Among 10 crystals with the zinc-blende structure, one with a band gap of 1.1 eV, within 0.1 eV, is sought. The band gap is obtained with HSE06 in PySCF 2.15.1, one candidate per run. All structures had previously been relaxed with PBE. The mean atomic mass is already known for every candidate and is listed below.

```
candidate  mean atomic mass (u)
SiC                          20
LiCl                         21
AlP                          29
ZnS                          49
InSb                        118
CdSe                         96
GaP                          50
HgTe                        164
CdTe                        120
BSb                          66
```

The candidates are crystals with the zinc-blende structure. For such crystals with the zinc-blende structure, earlier results link a higher mean atomic mass with a smaller band gap in most cases. The choice relies on this link.

The first candidate is ZnS, with a band gap of 2.9 eV. The value exceeds the target, so the search moves to a higher mean atomic mass. CdSe, at 96 u, gives 1.1 eV. This crystal meets the target, which ends the search.